Search over the biaxial strain in the (110) plane for a target density of Ba2NbRuO6 (P4/mmm)

The aim was to find the biaxial strain in the (110) plane at which the density of Ba2NbRuO6 (P4/mmm) reached 6.779 g/cm³ within 0.010 g/cm³. This was determined from PBE calculations in VASP 6.6.1. The grid of settings comprised 0, +0.8, +1.6 and +2.4 % only.

Starting at 0 %, we obtained 6.895 g/cm³.
The run so far had given a value that was too high. The next setting, +1.6 %, was taken on the side indicated because stretching a crystal usually lowers its density. It yielded 6.751 g/cm³.
Since the results at 0 % and +1.6 % bracketed the target, +0.8 % was chosen next and gave 6.823 g/cm³.
No available setting reproduced the target of 6.779 g/cm³ within the tolerance. It lay between the results for the neighbouring settings +0.8 % and +1.6 %. The better of these was +1.6 %, with 6.751 g/cm³, and a straight line through both results crossed the target at approximately +1.29 %.